Which biaxial strain in the (001) plane gives ZrHfO4 (P2_1) a volume per atom of 10.952 Å³? We accept results within 0.030 Å³. The calculations use Quantum ESPRESSO with PBEsol. Only a fixed set of settings can be used. These are -1.2, 0, +1.2 and +2.4 %.

We start at +1.2 %. The result is 11.287 Å³. The last run gives a value that is too high. The next setting follows from the fact that stretching a crystal usually gives it more volume. It is 0 %, and it gives 11.113 Å³. A straight line through the last two runs reaches the target at about -1.1 %. The nearest available setting is -1.2 %. It gives 10.941 Å³. This is close enough to 10.952 Å³. The search ends after three runs.

The runs are summed up in the table that follows. They appear in the order in which they were made.

```
strain (%)  volume per atom (Å³)
1.2                       11.287
0                         11.113
-1.2                      10.941
```